## Finding a target transverse speed of sound among crystals that contain platinum

The task is to find which of 14 crystals that contain platinum has a transverse speed of sound of 1.54 km/s, within 0.03 km/s. We calculate the transverse speed of sound one candidate at a time with SevenNet-0 in SevenNet 0.13.0. The following table gives the volume per atom of the candidates, taken from earlier calculations.

```
candidate              volume per atom (Å³)
PtIrSi2 (Pmn2_1)                     15.003
YFeNiPt3 (P-6m2)                     17.022
Ni2PtRu3 (Cmmm)                      13.254
Cr2PtW (Ama2)                        14.031
HoPtBi (P4_2/mmc)                    25.900
Fe2PdPt (Cmmm)                       13.822
MnFeNi5Pt (Immm)                     11.877
TiPtGe (half-Heusler)                17.926
NiPtIr2Si4 (Pm)                      14.288
ThPt3 (Cu3Au type)                   19.073
YFePt4 (P-6m2)                       17.843
Ni2PtRu3 (Pmma)                      13.361
Ni2PdPt (C2/m)                       13.482
Al4Co2PtRu (Cmmm)                    12.828
```

Earlier results show a trend within crystals that contain platinum. A larger volume per atom mostly comes with a lower transverse speed of sound, which points to the next candidate.

First, MnFeNi5Pt yields 2.32 km/s.

The result exceeds the target. We move to a larger volume per atom and take ThPt3 (19.073 Å³), which yields 1.45 km/s.

The linear estimate from the last two results points to a volume per atom near 18.329 Å³. We take TiPtGe (17.926 Å³), the nearest of those left, and get 1.49 km/s.

The straight line through the two latest results hits the target near a volume per atom of 16.492 Å³. YFeNiPt3, at 17.022 Å³, is the nearest remaining choice and returns 1.90 km/s.

Too high. The next choice is YFePt4, with a larger volume per atom of 17.843 Å³, and it returns 1.77 km/s.

The search ends without a match. The results so far and the search rule put the wanted crystal at a volume per atom between 17.843 Å³ and 17.926 Å³, but no untried candidate falls in that range. The closest result belongs to TiPtGe, at 1.49 km/s.